**Searching crystals that contain aluminium for a given band gap**

The question now is which of 9 crystals that contain aluminium has a band gap of 3.86 eV, to within 0.20 eV. I calculate the band gap with PBEsol+D3 in GPAW, one candidate at a time. These values rest on structures that had already been relaxed, using PBEsol rather than the present method. Each candidate comes with a known mean atomic mass, given in this table.

```
candidate	mean atomic mass (u)
AlAg (R-3m)	67
Al7GaN8 (Cm)	23
AlGa2InSbP3 (Pm)	62
Al2Ga6As7N (P3m1)	63
MgZnAl4O8 (F-43m)	23
Al2GaInO6 (Pm)	33
Al2Ga2AsN3 (Pm)	39
AlN (rock salt)	20
AlAgSeS (I2_12_12_1)	61
```

Within crystals that contain aluminium, earlier results point to a trend: the mean atomic mass and the band gap mostly move in opposite directions. I choose the next candidate with this in mind.

Starting with AlAg, I get 0.00 eV.

The result is too low. The next candidate should have a lower mean atomic mass, so I take Al2GaInO6, with 33 u, and obtain 1.96 eV.

The value falls short, so I look for a lower mean atomic mass and pick AlN, at 20 u. Its result is 4.47 eV.

That is too high, so I turn to a crystal with a higher mean atomic mass: Al7GaN8, at 23 u. It gives 3.80 eV.

That meets the target 3.86 eV within the tolerance, so the search ends with this crystal.